This section describes a search for the share of Ge replaced by C that brings the lattice parameter c of Si5Ge6Sn (Cm) to 10.32 Å, with a tolerance of 0.10 Å. All runs use PBE in CP2K. Calculations can be performed only at 0, 16.7, 50, 83.3 and 100 %.

The initial setting is 16.7 %, for which the calculation gives 11.06 Å.

This value is above the target. Since the direction of the required change cannot be inferred from a single run, a second run is made at 50 %, which gives 10.37 Å. This is within the tolerance around the target of 10.32 Å, and the search is ended after two runs.